Searching indium-doped crystals that contain nitrogen for a target change in volume per atom

Among 10 indium-doped crystals that contain nitrogen, we seek one whose change in volume per atom is 4.87 % within 0.10 %, calculating candidates one by one with r2SCAN in VASP.

For each candidate, the distance to the site's neighbours is known from earlier calculations and appears in the following table.

```json
[
  {"candidate": "WN", "crystal structure": "P6_3mc", "defect": "In-doped, cell of 32 atoms", "mean distance to neighbours (Å)": 2.308},
  {"candidate": "GaAl3N4", "crystal structure": "Pmc2_1", "defect": "In-doped, cell of 32 atoms", "mean distance to neighbours (Å)": 2.098},
  {"candidate": "NbN", "crystal structure": "NiAs type", "defect": "In-doped, cell of 36 atoms", "mean distance to neighbours (Å)": 2.316},
  {"candidate": "Al2Ga4As3N3", "crystal structure": "P3m1", "defect": "In-doped, cell of 36 atoms", "mean distance to neighbours (Å)": 2.290},
  {"candidate": "MgGeN2", "crystal structure": "R-3m", "defect": "In-doped, cell of 28 atoms", "mean distance to neighbours (Å)": 2.253},
  {"candidate": "Mg2PN3", "crystal structure": "Cmc2_1", "defect": "In-doped, cell of 48 atoms", "mean distance to neighbours (Å)": 2.322},
  {"candidate": "Si2Ge3SnN8", "crystal structure": "Pm", "defect": "In-doped, cell of 28 atoms", "mean distance to neighbours (Å)": 2.028},
  {"candidate": "Ge3Sn3N8", "crystal structure": "R-3m", "defect": "In-doped, cell of 28 atoms", "mean distance to neighbours (Å)": 2.103},
  {"candidate": "Si3N4", "crystal structure": "P6_3/m", "defect": "In-doped, cell of 28 atoms", "mean distance to neighbours (Å)": 2.020},
  {"candidate": "Sc3AlN4", "crystal structure": "I4/mmm", "defect": "In-doped, cell of 32 atoms", "mean distance to neighbours (Å)": 2.317}
]
```

For indium-doped crystals that contain nitrogen, earlier results link a larger distance to the site's neighbours with a smaller change in volume per atom in most cases, which indicates where to look next. The first candidate is In-doped Mg2PN3, with a change in volume per atom of 1.94 %. Since the result falls short of the target, the next choice is In-doped Si3N4, whose distance to the site's neighbours of 2.020 Å is smaller. It yields 5.00 %. The last two results, taken along a straight line, suggest a distance to the site's neighbours of roughly 2.033 Å. Among the candidates left, In-doped Si2Ge3SnN8 with 2.028 Å is the closest match and gives 3.30 %. After three runs, the search stops short of its aim. The accumulated results and the guiding rule place the distance to the site's neighbours of the wanted crystal between 2.020 Å and 2.028 Å. None of the remaining candidates lies in that interval, and the nearest value obtained was 5.00 %, for In-doped Si3N4.